### Which value of the biaxial strain in the (0001) plane brings GaAgO2 (P6_3/mmc) to the wanted minimum direct gap

My goal was a minimum direct gap of 1.655 eV for GaAgO2 (P6_3/mmc), within 0.004 eV, by adjusting the biaxial strain in the (0001) plane. I did the calculations in Quantum ESPRESSO at the PBE level. Of all the settings, only -3.6, -2.4, -1.2 and 0 % are open to me for runs.

Starting at 0 %, I got a value of 1.692 eV.
The value from my first run was too high, and that run had used the last setting available in that direction. That left one side only, so I tried -2.4 % and got 1.655 eV.
Close enough to the target, so I stopped here.